The aim of this experiment is to find the pressure at which LaPd3B (Pm-3m) has a lattice parameter a of 4.2981 Å, with a tolerance of 0.0070 Å. The runs use PBEsol in VASP. We can perform runs at 0, 4, 8 and 16 GPa, but at no other settings.

We begin at 0 GPa, which yields 4.3474 Å. The value so far is too high. Since pressure usually shortens the lattice parameters, the next run moves to 8 GPa, which gives 4.2768 Å. A linear estimate from the last two points puts the target near 5.6 GPa, so the run is made at 4 GPa, the closest setting available, and gives 4.3101 Å. Settings 4 GPa and 8 GPa are adjacent, and their results enclose the target of 4.2981 Å. Both miss it by more than the tolerance. The best available choice is 4 GPa, which gives 4.3101 Å. A straight line between the two points crosses the target near 5.4 GPa.